## Finding the biaxial strain in the (11-20) plane at which Mg2SeS (R-3m) reaches a wanted minimum optical phonon frequency

We look for the biaxial strain in the (11-20) plane at which Mg2SeS (R-3m) has a minimum optical phonon frequency of 126 cm⁻¹ (to within 1 cm⁻¹), using PBEsol in the unnamed code. Runs can be performed at -2.4, -1.2, 0, +1.2 and +2.4 %, but not at any intermediate setting.

The first calculation, at -1.2 %, yields 138 cm⁻¹. This is too high, and one run does not show which way to go, so we try 0 %, which gives 136 cm⁻¹. The trend is right but the step was too short, so we run at +2.4 % and get 115 cm⁻¹. Fitting a straight line to the last two runs gives about +1.1 %. Running at +1.2 %, the nearest setting, yields 126 cm⁻¹. This is within the tolerance, so the search ends here after four runs.